Among 9 films with (110) faces, we look for a maximum atomic spin moment of 2.5 μB, within 0.1 μB. One candidate at a time, PBE calculations in GPAW give the maximum atomic spin moment. Previous calculations supply the density of states near the Fermi level for all candidates. We list them here.

| candidate | crystal structure | film | DOS within 0.2 eV of the Fermi level (states/eV per atom) |
|---|---|---|---|
| MnNi(110) | CsCl type | 8.3 Å | 0.62 |
| VCo2Sn(110) | Heusler | 6.4 Å | 1.21 |
| FeRh(110) | CsCl type | 12.8 Å | 0.90 |
| Fe3Pd2Pt(110) | P4/mmm | 3.8 Å | 1.03 |
| Ta2CoMo(110) | Heusler | 4.5 Å | 1.32 |
| MnZn2Cu(110) | P4/mmm | 5.8 Å | 0.63 |
| Fe4Ni3(110) | C2/m | 7.9 Å | 1.06 |
| MnAlNiPd(110) | P4mm | 6.3 Å | 0.47 |
| FePd(110) | P4/mmm | 11.5 Å | 0.88 |

Among films with (110) faces, a higher density of states near the Fermi level mostly goes with a smaller maximum atomic spin moment, according to earlier results. This guides which candidate we try. First comes FePd(110), with a result of 3.1 μB. We need a lower result, so we take Fe3Pd2Pt(110), with a higher density of states near the Fermi level of 1.03 states/eV per atom. The calculation gives 3.1 μB. The result is too high. Next comes VCo2Sn(110), whose density of states near the Fermi level is higher at 1.21 states/eV per atom, and it yields 0.9 μB. From the last two points, a straight line gave about 1.08 states/eV per atom for the density of states near the Fermi level at the target. Fe4Ni3(110), with 1.06 states/eV per atom, was nearest among those left and gave 2.7 μB. The search ends here without a match. The results so far and the search rule place the wanted crystal at a density of states near the Fermi level between 1.06 states/eV per atom and 1.21 states/eV per atom, but none of the untried candidates falls in that range. The closest result is that of Fe4Ni3(110), at 2.7 μB.